Candidates: 10 crystals that contain selenium. The elastic constant C13 of each is calculated in turn with r2SCAN+D3(BJ) in the unnamed code until one reaches 9.44 GPa within 0.90 GPa. For each candidate, mean nearest-neighbour distance is already available from earlier calculations:

```
candidate,structure,mean nearest-neighbour distance (Å)
SnSeS,P3m1,2.627
Mg4Hg2Te3Se3,P3m1,2.646
Ga2SeS,P-6m2,2.391
ScGaAu2Se4,P-3m1,2.453
In4TeSeS2,P3m1,2.637
Ga2TeSe,P-6m2,2.496
SeCO,R3m,1.339
WTeSe,P-6m2,2.627
WSe2,P6_3/mmc,2.528
WMoSe2S2,P-6m2,2.466
```

The choice of candidate follows a trend seen in earlier results for crystals that contain selenium. There, a larger mean nearest-neighbour distance mostly comes with a higher elastic constant C13.

Candidate 1: WTeSe. Result: 11.24 GPa.

The last value is too high. Moving to a smaller mean nearest-neighbour distance, the next candidate is WSe2, with 2.528 Å. It gives 10.97 GPa.

Since the value exceeds the target, Ga2TeSe is chosen next for its smaller mean nearest-neighbour distance of 2.496 Å. Result: 9.41 GPa.

This crystal satisfies the requirement, so no further candidates are checked. Total: three runs.